Among 13 crystals of space group R3, one with a longitudinal speed of sound of 6.12 km/s ± 0.10 km/s is sought. Each candidate is calculated in turn, using MACE-MPA-0 in MACE 0.3.16. The volume per atom of each candidate is known from earlier calculations:

| candidate | volume per atom (Å³) |
|---|---|
| LuTaPb2O6 | 15.6 |
| MgHgSi2S6 | 19.3 |
| Ti3InO6 | 11.3 |
| NaLiZrMoO6 | 12.1 |
| LaYCr2O6 | 12.0 |
| Zr3Ge3N8 | 13.0 |
| Si5Ge2PbC4 | 14.9 |
| InFeBi2O6 | 14.1 |
| MnCdSn2O6 | 13.0 |
| Sc2AlInSe6 | 24.0 |
| AlFeBi2O6 | 12.4 |
| Sc2AlInO6 | 11.4 |
| GaFeBi2O6 | 12.9 |

Among crystals of space group R3, a larger volume per atom mostly goes with a lower longitudinal speed of sound, according to earlier results. The search uses this.

Starting with Ti3InO6, the calculation gives 6.72 km/s.

Above target. Zr3Ge3N8, whose volume per atom is larger at 13.0 Å³, gives 5.61 km/s.

Linear estimate: target at volume per atom ≈ 12.2 Å³. The closest remaining candidate, NaLiZrMoO6 at 12.1 Å³, gives 6.12 km/s.

This crystal is the one sought. Search complete.